The goal is the biaxial strain in the (001) plane that brings the density of Pt2Ir2Si3Ge (Pm) to 12.41 g/cm³, within 0.02 g/cm³. We calculate with PET-OMat-S in UPET 0.3.1. Runs exist only at the following settings: -1, 0, +1 and +2 %.

A first run at 0 % returns 12.65 g/cm³.
So far the result is too high. Because stretching a crystal usually lowers its density, the next run uses +1 % and obtains 12.52 g/cm³.
A linear estimate from the last two runs puts the target near +1.8 %. We run at +2 %, the closest setting available, and obtain 12.40 g/cm³.
The target, 12.41 g/cm³, is reached within the tolerance, and the search stops.